This section searches 10 crystals of three elements for one whose longitudinal speed of sound equals 6.278 km/s, allowing a deviation of 0.100 km/s. Each candidate is calculated separately in UPET 0.3.1 with PET-OMat-S.

Each candidate is listed below together with its mean atomic mass, which is already known.

```
candidate,structure,mean atomic mass (u)
Sc2AlN3,Immm,26.5
Ni3Sn2Bi2,Cm,118.8
NiPd5Te6,P-3m1,113.0
TaIrO4,Pmmm,72.9
In3As2P,I-4m2,87.5
TaNbP2,Imm2,84.0
Fe2Co3Ge,P-3m1,60.2
Ti2RuSi2,P4/mbm,50.6
Ge5SnN8,Pm,42.4
HfNiSi4,R-3m,58.3
```

As earlier results for crystals of three elements show, those with a higher mean atomic mass mostly have a lower longitudinal speed of sound, and this relationship informs the order in which candidates are examined.

Starting with Sc2AlN3, the calculated longitudinal speed of sound is 9.882 km/s. Since the result exceeds the target, the next candidate is chosen with a higher mean atomic mass. This is TaNbP2, with a mean atomic mass of 84.0 u, and its calculation yields 6.308 km/s. This crystal is therefore the one that was sought, and the search ends after two runs.